We search for the biaxial strain in the (001) plane at which the volume per atom of Mg4ZnO5 (I4/m) reaches 9.30 Å³ within 0.02 Å³, computing each run with rigid-ion Morse in LAMMPS. Runs are possible only at -2, -1, 0, +1 and +2 %, and the search therefore stays within this set.

At +2 %, the first calculation yields 9.68 Å³. The current value is too high. Since stretching a crystal usually gives it more volume, the search moves to 0 %, which gives 9.43 Å³. The last two runs define a line that meets the target at roughly -1.0 %. We take the nearest setting, -1 %, and get 9.31 Å³. This is close enough to the target of 9.30 Å³, and the protocol ends after three runs.